**Strain along [001] under uniaxial stress needed for the target transverse strain of Co2Cu2Ag (C2/m)**

We look for the strain along [001] under uniaxial stress at which Co2Cu2Ag (C2/m) has a transverse strain of 0.9 %, within 0.1 %. All runs use PBEsol in VASP 6.6.1. Runs are possible only at -2, -1, +1 and +2 %.

Run 1 at +2 % gives -0.8 %. The value so far is too low. Since a crystal that is stretched in one direction usually shrinks across it, the next run used +1 %, which gave -0.4 %. A linear estimate from the last two runs puts the target near -2.2 %. We run at -2 %, the closest available setting, and get 0.9 %. The target, 0.9 %, is met within tolerance. Search complete.